A search of crystals of space group P2_1/c for a specified volume per atom

From 15 crystals of space group P2_1/c, a crystal is to be identified whose volume per atom is 20.5 Å³, within 0.5 Å³. The volume per atom is obtained one candidate at a time from PBE calculations in the unnamed code. The candidates are listed below together with their known mean atomic mass.

| candidate | mean atomic mass (u) |
|---|---|
| Al9Ru2 | 40.45 |
| SnSe2O6 | 41.41 |
| SrLiSbS3 | 52.08 |
| Na3ScCl6 | 32.66 |
| HfS2 | 80.87 |
| HfSe2 | 112.14 |
| La2NiSnO6 | 55.12 |
| Y2TiNiO6 | 38.04 |
| CoP2 | 40.29 |
| K2SnBr6 | 75.15 |
| ZnGeN2 | 41.51 |
| ZnSiN2 | 30.37 |
| HfGeO4 | 52.52 |
| LiCoF4 | 23.64 |
| HfSe2O6 | 48.05 |

Earlier results for crystals of space group P2_1/c show that those with a higher mean atomic mass mostly have a larger volume per atom. This guides the choice of candidates.

For LiCoF4, the first candidate, the calculation gives 11.3 Å³. The value is too low. Taking HfGeO4 next, whose mean atomic mass is 52.52 u and thus higher, gives 11.3 Å³. The result lies below the target. The next choice is therefore HfS2, whose mean atomic mass of 80.87 u is higher. Its result is 20.5 Å³. This crystal therefore satisfies the condition, and the search ends after three runs.